Target for this series: a volume per atom of 10.317 Å³ for TiO2 (P4_2/mnm), within 0.004 Å³, by adjusting the strain along [001] under uniaxial stress. Calculations are done with r2SCAN in the unnamed code. The accessible settings are limited to -2.4, -1.6, -0.8 and 0 %, and the answer is therefore confined to these values.

At 0 %, the result was 10.402 Å³.

Given that stretching a crystal usually gives it more volume, a value that is too high indicates on which side the next setting should lie. Accordingly, −1.6 % was chosen and gave 10.346 Å³.

A linear estimate from the last two results places the target near −2.43 %. The run at −2.4 %, the closest setting available, gave 10.317 Å³.

The target is thus met within the tolerance, and the search concludes.